The task is to find, among 10 crystals of space group Imm2, a crystal whose shear modulus is 32.72 GPa to within 5.00 GPa. Each candidate is calculated in turn with PET-OMAD-S, using UPET 0.3.1. Earlier calculations already give the mean nearest-neighbour distance for each candidate, as listed in the following table.

\begin{tabular}{lr}
\hline
candidate & mean nearest-neighbour distance (Å) \\
\hline
Hf2Ta2NbC5 & 2.2313 \\
Mg6SiGeSn & 2.7681 \\
BiSb3Te5Se & 3.0381 \\
AlIn2Sb3 & 2.7168 \\
TaNbCS & 2.3244 \\
AlIn2P3 & 2.4249 \\
In2BAsP2 & 2.1878 \\
Mg4Cd4TeSe3S4 & 2.5187 \\
AlIn2As3 & 2.5167 \\
Zn2HgSe3 & 2.4714 \\
\hline
\end{tabular}

For crystals of space group Imm2, earlier results suggest that a larger mean nearest-neighbour distance mostly goes with a lower shear modulus. This trend helps us decide which candidate to try next.

1. As a first candidate we take In2BAsP2, which gives 41.85 GPa.
2. The result lies above the target. Following the rule of thumb, we pick a crystal whose mean nearest-neighbour distance is larger, namely Hf2Ta2NbC5 (2.2313 Å), and obtain 163.67 GPa.
3. Against our expectation, the result for Hf2Ta2NbC5 moved away from the target, a reminder that the mean nearest-neighbour distance is only a rough guide. The search continues. Since we are above the target, the next candidate should have a larger mean nearest-neighbour distance. We choose Mg6SiGeSn, whose mean nearest-neighbour distance is 2.7681 Å, and get 31.75 GPa.

This matches the target of 32.72 GPa, so the search stops after three runs.